## Finding the strain along [001] under uniaxial stress that gives Ta5NbC2N4 (Cm) the wanted density

For Ta5NbC2N4 (Cm), I look for the strain along [001] under uniaxial stress that brings the density to 12.874 g/cm³, with a tolerance of 0.010 g/cm³. Each run is an r2SCAN calculation in VASP. For this question, I am limited to -1.5, 0, +1.5 and +3 %.

I start with a run at +1.5 % and obtain 12.686 g/cm³. My result is too low at this point. Since stretching a crystal usually lowers its density, the next setting should be -1.5 %. It gives 12.875 g/cm³. The result is close enough to the target, so I end the search after two runs. To hit 12.874 g/cm³ exactly, interpolation between the runs points to about -1.48 %.